For TaWN2 (Pmm2), which biaxial strain in the (100) plane gives a volume per atom of 10.51 Å³, to within 0.05 Å³? Calculations with PBE, run in VASP 6.6.1, will tell us. The runs are restricted to -3, -1.5, 0, +1.5 and +3 %, and no other settings can be used.

The first calculation is made at +3 % and gives 11.11 Å³.

At this stage the value is too high. We know that stretching a crystal usually gives it more volume, so we move to +1.5 % and obtain 10.88 Å³.

From a straight line through the two most recent points, the target lies near -0.9 %. At -1.5 %, the nearest available setting, the result is 10.41 Å³.

Since the target falls between the values obtained at -1.5 % and +1.5 %, we try 0 %, which lies between them, and obtain 10.64 Å³.

Neither -1.5 % nor 0 % gives a result within the tolerance, even though the target of 10.51 Å³ lies between them and they are adjacent settings. The closest result is that of -1.5 %, namely 10.41 Å³, and a linear estimate places the target at about -0.8 %.